For Nb (bcc), the pressure is varied until the mean nearest-neighbour distance reaches 2.8512 Å, within 0.0020 Å. Each value comes from r2SCAN in GPAW 26.7.0. The calculations can be run at 0, 2, 4, 6 and 8 GPa and at no other settings.

At 4 GPa, the calculation gives 2.8405 Å. The current result is too low, and pressure usually brings the atoms closer together. The search therefore moves to 0 GPa and obtains 2.8609 Å. From a linear estimate the target lies at about 1.9 GPa. Running at the nearest setting, 2 GPa, yields 2.8505 Å. With this result inside the tolerance, the search is complete.